Which biaxial strain in the (001) plane brings MgO (rock salt) to the wanted in-plane stress?

The task is to find the biaxial strain in the (001) plane that brings the in-plane stress of MgO (rock salt) to 4.046 GPa, within 0.500 GPa. Calculations with PET-OMat-S in UPET 0.3.1 answer it. We restrict the search to -1.6, -0.8, +0.8 and +1.6 %, since the setup allows runs at these settings only.

The first result is -2.514 GPa, at -0.8 %.

The last run leaves the value too low. It is known that more stretching needs more tensile stress. Accordingly, the next run takes +0.8 %, giving 2.296 GPa.

A straight line through the last two runs reaches the target at about +1.38 %. The nearest available setting is +1.6 %, and it gives 4.351 GPa.

This falls within the tolerance, which completes the search in three runs.